We want the biaxial strain in the (001) plane at which MnGeO4 (Cmmm) has a band gap of 0.54 eV, to within 0.01 eV. The runs below use PBE in Quantum ESPRESSO. Keep in mind that the calculations are available at -1, 0, +1 and +2 % and at no other settings.

At 0 %, the result is 0.45 eV. This falls short of the target, but the direction of change is not yet known. A run at +2 % gives 0.26 eV. Drawing a straight line through the last two results, the target falls at about -0.9 %. The nearest setting we can use is -1 %. It gives 0.54 eV. That meets the target within the tolerance, which ends the search after three runs.